Among 12 films with (110) faces, we calculate the ionisation energy of one candidate at a time with HSE06@PBE in GPAW 26.7.0, looking for one within 0.1 eV of 5.8 eV. The structures themselves were not relaxed in these calculations. That step had been done earlier with PBEsol. Earlier calculations already give the band gap of each candidate, as listed below.

\begin{tabular}{lrrr}
\hline
candidate & crystal structure & film & band gap (eV) \\
\hline
Si4PN3O2(110) & – & 9 Å, P at the surface & 2.9 \\
CsRbCl2(110) & P4/mmm & 6.7 Å & 5.8 \\
ZnBeO2(110) & I-42d & 4.5 Å & 4.6 \\
AlP(110) & – & 10 Å, P at the surface & 1.7 \\
AlGaInP3(110) & C222\_1 & 10.6 Å & 1.4 \\
Ga5Sb2As3(110) & – & 10 Å, Sb at the surface & 0.9 \\
SnC(110) & zinc blende & 10.7 Å, H-capped & 2.5 \\
NaLaS2(110) & I4\_1/amd & 8.1 Å & 3.6 \\
NaCl(110) & rock salt & 11.9 Å & 5.7 \\
RbCl(110) & CsCl type & 13.7 Å & 5.6 \\
Al5B2N7(110) & – & 11 Å, B at the surface & 2.6 \\
Sn2SeS3(110) & Imm2 & 15.7 Å & 1.3 \\
\hline
\end{tabular}

Earlier results for films with (110) faces offer a useful guide: those with a larger band gap mostly have a higher ionisation energy as well.

1. Our first calculation, for Al5B2N7(110), gives 7.4 eV.
2. That is too high, so the next pick has a smaller band gap: Ga5Sb2As3(110), at 0.9 eV. It gives 4.8 eV.
3. The linear estimate from the last two results is a band gap of about 1.6 eV. That makes AlP(110), with 1.7 eV, the nearest remaining match, and it gives 6.2 eV.
4. The last two results, joined by a straight line, reach the target at a band gap of about 1.5 eV. Among the remaining crystals, AlGaInP3(110) is nearest with 1.4 eV, giving 5.5 eV.

The trail ends here without a match. The pattern in the data points to a band gap somewhere between 1.4 eV and 1.7 eV, but no candidate that is still untested lies in that range. Of the crystals we did try, AlGaInP3(110) came nearest, with 5.5 eV.